The aim is to find, among 15 crystals of space group R3c that contain oxygen, one with a lattice parameter a of 5.301 Å within 0.020 Å. Candidates are calculated one after the other with PET-OMat-S in UPET.

For all candidates, the mean atomic mass is known in advance:

\begin{tabular}{lr}
\hline
candidate & mean atomic mass (u) \\
\hline
MgSiO3 & 20.1 \\
LiNbO3 & 29.6 \\
MgSnO3 & 38.2 \\
ScAlO3 & 24.0 \\
TiGaO3 & 33.1 \\
MgZrO3 & 32.7 \\
BiFeO3 & 62.6 \\
TiMnO3 & 30.2 \\
MgTiO3 & 24.0 \\
MgHfO3 & 50.2 \\
AlGaO3 & 28.9 \\
TiInO3 & 42.1 \\
VRuO3 & 40.0 \\
MnGeO3 & 35.1 \\
HfZnO3 & 58.4 \\
\hline
\end{tabular}

Among crystals of space group R3c that contain oxygen, a higher mean atomic mass has mostly gone with a larger lattice parameter a in earlier results, and the search uses this as a guide.

1. We start with MnGeO3, which gives 5.218 Å.
2. Being below the target, this calls for a higher mean atomic mass. VRuO3, at 40.0 u, gives 5.032 Å.
3. Contrary to the rule of thumb, VRuO3 lies further from the target. The mean atomic mass alone does not decide the result, and the search goes on. Being below the target, this calls for a higher mean atomic mass. HfZnO3, at 58.4 u, gives 5.332 Å.
4. Above the target, the search moves to a lower mean atomic mass and takes MgHfO3 (50.2 u). This gives 5.299 Å.

This crystal satisfies the tolerance and is the one looked for, and the search concludes after four runs.